There are 9 crystals of two elements. We need one with a bulk modulus of 79 GPa within 6 GPa. Each candidate is run separately with PET-MAD-S 1.6 in UPET 0.3.1. Earlier calculations give the mean nearest-neighbour distance of each candidate:

```
candidate    structure  mean nearest-neighbour distance (Å)
TaNb7           I4/mmm                                2.864
NaPd2         P6_3/mmc                                2.796
TaNb2      cubic Laves                                2.847
WO3             P4/nmm                                1.815
ZrNi         CsCl type                                2.767
TlCl         rock salt                                3.219
ZnPt            P4/mmm                                2.657
AuSn         CsCl type                                3.038
RbI3            I4/mmm                                3.414
```

Guide for the choice: among crystals of two elements, a larger mean nearest-neighbour distance has mostly come with a lower bulk modulus in earlier results.

The first run is on TaNb2. It gives 164 GPa. Too high, so we look for a larger mean nearest-neighbour distance. TlCl has 3.219 Å. It gives 21 GPa. By a straight line through the last two results, the target lies near 3.068 Å in mean nearest-neighbour distance. AuSn is closest at 3.038 Å. It gives 78 GPa. That matches the target of 79 GPa. This is the crystal sought.